In this exercise we ask at which share of Ge replaced by Sn the Young's modulus of SiGe3O8 (P2/m) reaches 357 GPa, within 5 GPa. We answer it with MACE-MPA-0 calculations in MACE. For this exercise, a calculation can be done at 0, 33.3, 66.7 and 100 %, but not in between or beyond these values.

We start at 100 %. The result is 254 GPa. We began at one end of the range and got a value below the target. The search can only continue in one direction now. Trying 66.7 % gives 286 GPa. The direction was right, so we continue further, to 33.3 %. The result is 318 GPa. The last step went the right way but not far enough, so we go further to 0 %. This gives 358 GPa. We are within the tolerance now, and the search stops.